Finding a crystal with a chosen shear modulus among crystals that contain aluminium

The goal is a shear modulus of 133.36 GPa, within 4.00 GPa, found among 11 crystals that contain aluminium. The shear modulus of each candidate is calculated in turn with PET-OMAD-S in UPET 0.3.1.

Here is the mean nearest-neighbour distance of each candidate, from earlier calculations.

| candidate | structure | mean nearest-neighbour distance (Å) |
|---|---|---|
| Ti3Al2W3C4 | P3m1 | 2.217 |
| Al4Sb3P | Pmm2 | 2.523 |
| Al6As2PN3 | P31m | 2.044 |
| Al3Sb2P | I-4m2 | 2.534 |
| BaMgAl3 | I-4m2 | 2.874 |
| Al3Ni5 | Cmmm | 2.431 |
| Al2GaIn3Sb6 | P3m1 | 2.716 |
| Al4GaInP6 | C222 | 2.378 |
| AlB2AsP2 | P3m1 | 2.066 |
| Al2O3 | Fdd2 | 1.820 |
| Al4As3P | P-43m | 2.414 |

We can use a trend seen before in crystals that contain aluminium: a larger mean nearest-neighbour distance mostly comes with a lower shear modulus. It points to the next candidate.

The search opens with Al4As3P, whose shear modulus is 37.25 GPa. That is below the target. A crystal with a smaller mean nearest-neighbour distance should help, so Al6As2PN3 (2.044 Å) is next, giving 37.42 GPa. Since the result is too low, we turn to Al2O3, which has a smaller mean nearest-neighbour distance (1.820 Å). It gives 131.61 GPa. This crystal meets the target, and we stop.